The aim is to find, among 9 crystals that contain potassium, a crystal with a refractive index of 2.365, allowing 0.030. Calculations with r2SCAN in the unnamed code are done for one candidate after another. As a starting point, the following table gives the band gap of each candidate, taken from earlier calculations.

| candidate | structure | band gap (eV) |
|---|---|---|
| K2Ag2GeSe4 | Fddd | 1.55 |
| K3SbS4 | I-43m | 2.66 |
| K2Li2GeSe4 | Fddd | 1.92 |
| KSbS2 | C2/c | 1.82 |
| Rb2KTa2NbO9 | P3m1 | 2.80 |
| K2TiF6 | P-3m1 | 5.47 |
| KCdCO3F | P-6m2 | 2.68 |
| K2HF | P4/mmm | 4.50 |
| K2TaNbO6 | Imm2 | 2.51 |

Within crystals that contain potassium, earlier results link a larger band gap to a lower refractive index in most cases, which offers a guide for the search.

The search starts with K2TaNbO6, whose refractive index is found to be 2.221. This is too low, so a crystal with a smaller band gap is chosen next: K2Li2GeSe4, with a band gap of 1.92 eV. It gives 2.152. For K2Li2GeSe4, the value moved the wrong way despite its band gap, which shows that other factors play a part. The search goes on. Since the value is too low, we move to a crystal with a smaller band gap, namely K2Ag2GeSe4 at 1.55 eV. Its result is 2.370. Since this result falls within the tolerance, this is the crystal that was sought, found after three runs.